Problem: at which biaxial strain in the (001) plane does the volume per atom of GaAs (zinc blende) reach 23.530 Å³, within 0.030 Å³? We answer this with PBE calculations in VASP. Calculations are available only at the following settings: -2.4, -1.6, -0.8 and 0 %.

Starting at -1.6 %, the calculation yields 23.285 Å³. So far the result is too low. We know that stretching a crystal usually gives it more volume. Following that, the next run uses 0 % and yields 23.733 Å³.

Fitting a straight line to the last two results puts the target at roughly -0.72 %. Running at -0.8 %, the nearest setting, gives 23.510 Å³. Since this result is within the tolerance of the target, no further run is needed.